Among 15 crystals of three elements, the search looks for one with a mean nearest-neighbour distance of 1.9303 Å, within 0.0500 Å. Each candidate is calculated separately with PET-OMat-S+D3(BJ) in UPET 0.3.1. Each candidate's mean atomic mass is available in advance and appears in the table below.

\begin{tabular}{lr}
\hline
candidate & mean atomic mass (u) \\
\hline
MgVO3 (Cmcm) & 24.6 \\
Ga3AlAs4 (Pc) & 67.0 \\
Hg2TeS (P3m1) & 140.2 \\
CsHgBr3 (P6\_3mc) & 114.6 \\
MgTa2O6 (P4\_2/mnm) & 53.6 \\
CsScCl4 (P4\_2/nmc) & 53.3 \\
HfTi3O8 (I-42m) & 37.5 \\
Bi2SeS2 (P-3m1) & 112.2 \\
Al4GaAs5 (R3m) & 55.2 \\
ZrHf3S8 (P-3m1) & 73.6 \\
SiGe3O8 (P2) & 31.2 \\
Zn3HgSe4 (Pm) & 89.1 \\
HfSnSe4 (C2/m) & 102.2 \\
Bi3Te2Se (P3m1) & 160.2 \\
Si2GeO6 (C222) & 25.0 \\
\hline
\end{tabular}

The choice of candidate follows a trend from earlier results for crystals of three elements: where the mean atomic mass is higher, the mean nearest-neighbour distance is mostly larger as well.

1. For Hg2TeS, the first candidate, the result is 2.6330 Å.
2. With the value too high, ZrHf3S8 follows, with a lower mean atomic mass of 73.6 u. It yields 2.5389 Å.
3. To lower the result, the search moves to a lower mean atomic mass, choosing MgVO3 (24.6 u). Its result is 1.8488 Å.
4. Linear estimate from the last two results: a mean atomic mass of about 30.4 u. Nearest candidate left: SiGe3O8, with 31.2 u, giving 1.8320 Å.
5. For SiGe3O8, the result moved the wrong way. The mean atomic mass is therefore not the only factor, and the search continues. Since the value is below the target, a crystal with a higher mean atomic mass is chosen next. This is HfTi3O8, at 37.5 u, and it gives 1.9029 Å.

This crystal is the one that was looked for, and the search ends after five runs.